### Looking through films that contain oxygen for a set value of electron affinity

Using WC in GPAW 26.7.0, we go through 13 films that contain oxygen one at a time, looking for an electron affinity of 3.97 eV within 0.10 eV. The crystal structures had been relaxed beforehand, using PBEsol. Earlier calculations give us the band gap of every candidate, listed below.

| candidate | crystal structure | film | band gap (eV) |
|---|---|---|---|
| Zr3Hf2O10(110) | – | 7 Å, Hf at the surface | 3.32 |
| TeO2(101) | P4_12_12 | 4.1 Å | 2.03 |
| KBrO3(11-20) | R3m | 5.9 Å | 4.51 |
| InCu3O2(0001) | R-3m | 13.0 Å | 0.34 |
| Si6SO11(10-11) | – | 14 Å, S at the surface | 1.14 |
| Zn3CdO4(010) | Cm | 8.3 Å | 0.99 |
| HfGeO4(100) | I-4m2 | 7.7 Å | 2.75 |
| AgAsO2(001) | C2 | 12.6 Å | 2.24 |
| HfO2(001) | rutile | 8.0 Å | 3.26 |
| YNbO4(001) | P2/c | 5.3 Å | 4.10 |
| HfTiO4(100) | Pmma | 3.9 Å | 2.68 |
| GeSnO4(010) | Cmmm | 6.6 Å | 1.28 |
| TiO2(010) | Pbca | 13.8 Å | 2.17 |

Earlier results give a guide for films that contain oxygen: when the band gap is larger, the electron affinity is mostly smaller. The first candidate, Si6SO11(10-11), comes out at 5.03 eV. Since the result is above the target, we pick TiO2(010), with a larger band gap of 2.17 eV. Result: 5.63 eV. For TiO2(010), the value went the wrong way despite the rule of thumb. Clearly the band gap does not decide everything, and the search continues. Since the result is above the target, we pick Zr3Hf2O10(110), with a larger band gap of 3.32 eV. Result: 2.77 eV. Drawing a straight line through the two latest results, we expect the target near a band gap of 2.84 eV. We take HfGeO4(100) (2.75 eV) and get 3.94 eV. So this is the crystal we wanted, and the search ends here.